# Crystals of three elements: selection by degree of spin polarisation near the Fermi level

Objective: a degree of spin polarisation near the Fermi level of 18.9 % ± 3.0 % among 14 crystals of three elements. Method: MS2 in GPAW 26.7.0, one candidate per run. Prior to these calculations, all structures had been relaxed with PBE.

For guidance, the mean atomic mass of each candidate is known and tabulated here.

| candidate | structure | mean atomic mass (u) |
|---|---|---|
| TiInAs2 | P3m1 | 78.1 |
| LaMn2Si2 | I4/mmm | 61.0 |
| AlFe2B2 | Cmmm | 32.1 |
| Al2CoCu | P4/mmm | 44.1 |
| Ti2AlCo | P4/mmm | 45.4 |
| Ni2PBr | R3m | 57.1 |
| MnWB8 | P2/m | 32.5 |
| ScFeGe | P-62m | 57.8 |
| SrRuO3 | cubic perovskite | 47.3 |
| MnNi2Ge | Heusler | 61.2 |
| Co2AgIr | P4/mmm | 104.5 |
| MnAuP | P-62m | 94.3 |
| MnCrB8 | P2/m | 19.3 |
| MnNiP | P-62m | 48.2 |

Guiding rule, from earlier results for crystals of three elements: the mean atomic mass and the degree of spin polarisation near the Fermi level mostly rise together, so a higher mean atomic mass points to a higher degree of spin polarisation near the Fermi level.

The first candidate is ScFeGe. Its degree of spin polarisation near the Fermi level comes out as 24.8 %. Since the result is above target, MnNiP is chosen for its lower mean atomic mass of 48.2 u. It gives 19.8 %. The value agrees with 18.9 % within tolerance, which identifies this crystal as the one being searched for.